This memo describes a search for the biaxial strain in the (0001) plane at which InCu3O2 (R-3m) has an in-plane stress of −0.405 GPa, within 0.090 GPa. Each run is a calculation with PBEsol in VASP. The available settings are limited to -1.6, -0.8, +0.8 and +1.6 %, and no runs are possible between or beyond them.

We start at +1.6 %, which gives 0.757 GPa.

So far the result is too high. It is known that more stretching needs more tensile stress, and this points to −0.8 % as the next setting. That run gives −0.460 GPa.

The value falls within the tolerance of the target, which completes the search in two runs.

By interpolation between the runs, the setting for exactly −0.405 GPa is about −0.692 %.